The task is to identify which of 11 films with (001) faces that contain silicon has a work function of 5.01 eV within 0.06 eV. Candidates are calculated one after another with r2SCAN, using VASP 6.6.1. For each candidate, the mean nearest-neighbour distance has been obtained in earlier calculations. These values are collected in the table below.

\begin{tabular}{lrrr}
\hline
candidate & crystal structure & film & mean nearest-neighbour distance (Å) \\
\hline
TiSiGe(001) & P2/c & 8.4 Å & 2.48 \\
Ni2SiGe(001) & P2\_1/m & 17.0 Å & 2.29 \\
TiTa2Si3Ge3(001) & C2 & 13.3 Å & 2.59 \\
CrMoSi2(001) & P2\_1 & 9.4 Å & 2.39 \\
CoPtSi2(001) & P2\_1 & 9.4 Å & 2.33 \\
OsSi(001) & P2\_13 & 4.8 Å & 2.43 \\
NiRuSiGe(001) & P2\_1 & 9.3 Å & 2.37 \\
SrSi2(001) & P4\_132 & 8.2 Å & 2.60 \\
HfMo2Si6(001) & C222 & 6.5 Å & 2.52 \\
CoSi(001) & P2\_13 & 11.0 Å & 2.29 \\
HfPdSi(001) & Pnma & 3.8 Å & 2.46 \\
\hline
\end{tabular}

The choice of the next candidate was guided by earlier results for films with (001) faces that contain silicon, according to which the work function mostly falls as the mean nearest-neighbour distance rises.

The first candidate is TiTa2Si3Ge3(001), for which a work function of 4.26 eV is obtained.

With the result below the target, OsSi(001) is selected next for its smaller mean nearest-neighbour distance of 2.43 Å. This yields 5.05 eV.

This crystal is thus the one sought, and no further candidates were calculated. In total, two runs were made.